The search covers 11 crystals of space group Cm that contain phosphorus for a band gap of 1.83 eV ± 0.06 eV. Each candidate is calculated separately with r2SCAN in the unnamed plane-wave code. The candidates and their formation energies, from earlier calculations:

```
candidate	formation energy (eV/atom)
Al2B4Sb2As3P	-0.0092
Al5As4P	-0.6533
AlGaIn2P4	-0.4913
Ga2In2AsP3	-0.4177
AlIn5As2P4	-0.4303
AlGa3Sb2P2	-0.3220
In5As4P	-0.3866
Ag10SbPS8	-0.1783
Ga5As4P	-0.4682
AlGaAsP	-0.5862
AlGa2In3P6	-0.4555
```

For crystals of space group Cm that contain phosphorus, earlier results link a higher formation energy to a smaller band gap in most cases. This trend guides which candidate comes next.

1. Candidate one, AlGaIn2P4, yields 1.66 eV.
2. To raise the value, AlGaAsP (formation energy -0.5862 eV/atom, so lower) is tried: 1.80 eV.

This is close enough to 1.83 eV. The crystal sought has been found after two runs.